To find the biaxial strain in the (001) plane that gives ZrSiO4 (I4_1/amd) a mean nearest-neighbour distance of 1.716 Å within 0.001 Å, I ran a series of r2SCAN calculations with the unnamed plane-wave code. Only a fixed set of settings could be run, namely -1, 0, +1 and +2 %.

I began at 0 %, which gave 1.709 Å.

The last result was too low, and because stretching a crystal usually moves its atoms apart, the following run used +1 %. It returned 1.716 Å. Since this value lies within the tolerance, no further runs were needed, and the search took two runs in total.